## Ta5NbC3 (Cm): the share of Ta replaced by V required for a given lattice parameter a

For Ta5NbC3 (Cm), the share of Ta replaced by V was sought at which the lattice parameter a equals 16.2694 Å, within 0.0040 Å. The answer was obtained from SevenNet-l3i5 calculations in SevenNet. Calculations are restricted to the settings 0, 5, 10 and 20 %, and no others can be run.

At 20 %, the first run gave 16.1242 Å. Since the first run already used an extreme setting and its value came out too low, the search could only continue in one direction. The next run was made at 10 %, which gave 16.2181 Å. By a linear estimate through the last two runs, about 4.5 % would be needed. At 5 %, the nearest setting available, 16.2586 Å was obtained. Going further in the same direction, a run at 0 % was made, giving 16.2779 Å. The search ended without a suitable setting. The results for 0 % and 5 %, which are neighbours among the available settings, enclose the target of 16.2694 Å, yet both lie outside the tolerance. 0 % comes closest, at 16.2779 Å, and linear interpolation between the two gives about 2.2 % for the target.

The runs referred to above are summarised in the following table, in the order in which they were performed.

```
share replaced (%)    a (Å)
20                  16.1242
10                  16.2181
5                   16.2586
0                   16.2779
```